**Choice of the pressure for a wanted density in MgRuP2 (R3m)**

The pressure is sought at which the density of MgRuP2 (R3m) reaches 3.765 g/cm³, within 0.009 g/cm³. This is answered by calculations with PBE in VASP. Only the settings 0, 1, 2, 3 and 4 GPa are available for runs.

The starting point is 0 GPa. There, 3.738 g/cm³ is found. 2 GPa is chosen next. The reason is that the current value is too low and pressure raises the density. The run at 2 GPa gives 3.825 g/cm³.

From a linear estimate, the target is expected near 0.6 GPa. So 1 GPa is used, as the closest setting. The result is 3.783 g/cm³. No setting meets the tolerance. The target of 3.765 g/cm³ lies between the results of 0 GPa and 1 GPa, which are neighbours among the available settings. Neither result is close enough. The nearest is obtained with 1 GPa, at 3.783 g/cm³. A straight line between the two results reaches the target at about 0.6 GPa.